Among 11 crystals that contain sodium, which has a minimum direct gap of 1.366 eV, within 0.100 eV? To find out, we calculated the minimum direct gap of one candidate at a time with PBEsol in the unnamed code. The following table lists the formation energy of each candidate, taken from earlier calculations.

```
candidate,structure,formation energy (eV/atom)
KNa2AuO2,I4mm,-1.068
Na3LiAgBr2Cl3,Imm2,-1.480
NaLiS2,P6_3/mmc,-0.856
KNa2Cl3,Immm,-1.879
ThNa2F6,P-62m,-3.551
BaNaP,P-62m,-0.812
Na2TaNbO6,R-3,-2.625
NaNbO3,R3c,-2.560
NaLiCu2S2,Immm,-0.613
Na2La2Si3O10,I4/mmm,-2.816
Na2La2Ti3O10,I4/mmm,-3.093
```

The choice is guided by earlier results for crystals that contain sodium: those with a higher formation energy mostly have a smaller minimum direct gap.

The search begins with BaNaP. Its minimum direct gap is 0.802 eV. Since the result is too low, we moved to a lower formation energy and calculated NaLiS2 (-0.856 eV/atom), obtaining 1.335 eV. The search is complete: this is the crystal being looked for.